We look for the pressure that brings the density of KLaO2 (R-3m) to 5.132 g/cm³, with a tolerance of 0.030 g/cm³, using PET-MAD-S 1.6 calculations in UPET 0.3.1. Calculations are possible at 0, 2.5, 5 and 7.5 GPa, but not at any setting in between.

We start at 7.5 GPa, which gives 5.193 g/cm³. The value so far is too high. Since pressure raises the density, the next setting should be 2.5 GPa, which gives 4.885 g/cm³. Since the target falls between the values obtained at 2.5 GPa and 7.5 GPa, we try 5 GPa, which lies between them, and obtain 5.046 g/cm³. Although 5.132 g/cm³ falls between the results for 5 GPa and 7.5 GPa, neither is close enough, and there is no setting between them to try. We therefore report 7.5 GPa, at 5.193 g/cm³, as the closest. Interpolating linearly between the two suggests the target would be reached at about 6.5 GPa.